# Strain along [010] under uniaxial stress needed to reach a target volume per atom in Mn5FeSn2 (Amm2)

Using PET-OMat-S in UPET 0.3.1, we determine at which strain along [010] under uniaxial stress the volume per atom of Mn5FeSn2 (Amm2) comes to 13.198 Å³, within 0.010 Å³. Calculations are available only at the following settings: -2, -1, 0, +1 and +2 %.

A first calculation at 0 % yields 13.073 Å³. The value so far is too low. Since stretching a crystal usually gives it more volume, the next setting to try is +1 %, which gives 13.130 Å³. From the last two runs, a linear estimate places the target at roughly +2.2 %. The next run is at +2 %, the closest available setting, and yields 13.199 Å³. This is close enough to 13.198 Å³ to stop, after three runs in total.

For reference, the runs described in this section are listed below in the order they were performed.

```
strain (%)  volume per atom (Å³)
0                         13.073
1                         13.130
2                         13.199
```